Matching a target net spin moment per atom within crystals that contain iron

Which of 8 crystals that contain iron has a net spin moment per atom of 1.412 μB, within 0.030 μB? The net spin moment per atom is calculated for one candidate at a time with PBE in SIESTA. Before these calculations, the structures were relaxed with a different method, PBEsol.

The candidates and their density of states near the Fermi level, as found in earlier calculations, are as follows.

| candidate | structure | DOS within 0.2 eV of the Fermi level (states/eV per atom) |
|---|---|---|
| FeNi3 | Pmmn | 0.8 |
| AlFe2Ir | P4/mmm | 0.8 |
| BaLaFe2O6 | R32 | 0.3 |
| Fe2CoO3 | I4/mmm | 0.7 |
| SrHfFe2O6 | R32 | 0.4 |
| CrFeIr4Ge2 | R-3m | 0.8 |
| Fe2Ni2Pt | Cm | 0.9 |
| MnFeP2 | Pmn2_1 | 0.6 |

In earlier results for crystals that contain iron, density of states near the Fermi level and net spin moment per atom have mostly risen together, a higher density of states near the Fermi level going with a larger net spin moment per atom. This helps decide which candidate to try.

First, FeNi3 is calculated. Its net spin moment per atom is 1.159 μB. That is too low, so a crystal with a higher density of states near the Fermi level comes next: Fe2Ni2Pt, whose density of states near the Fermi level is 0.9 states/eV per atom. It gives 1.407 μB. That matches the target of 1.412 μB, and the search stops with this crystal.